The aim is to find the pressure at which Sr2InCu3O7 (Pmmm) has a lattice parameter b of 3.838 Å, within 0.002 Å. The runs were made with PBE in the unnamed code. The choice is limited to 0, 2, 4 and 8 GPa, since these are the only settings at which runs can be made.

The first run, at 0 GPa, gives 3.887 Å. Here the value is too high, and pressure usually shortens the lattice parameters. This points to 2 GPa as the next setting, which yields 3.875 Å. A straight line through the last two runs reaches the target at about 8.2 GPa. The nearest available setting is 8 GPa, which gives 3.839 Å. Since this falls within the tolerance, the search is complete after three runs.